Adjusting pressure to reach a target lattice parameter a in BeS (wurtzite)

Using PBEsol in VASP, runs on BeS (wurtzite) are made at several values of pressure until the lattice parameter a comes to 3.314 Å, within 0.009 Å. The accessible settings are limited to 0, 5, 10 and 20 GPa, and the answer is therefore confined to these values.

The first run, at 0 GPa, gave 3.414 Å. Since the value so far is too high and pressure usually shortens the lattice parameters, the search continued with 10 GPa. This run gave 3.313 Å. The target is thus met within the tolerance, and the search concludes.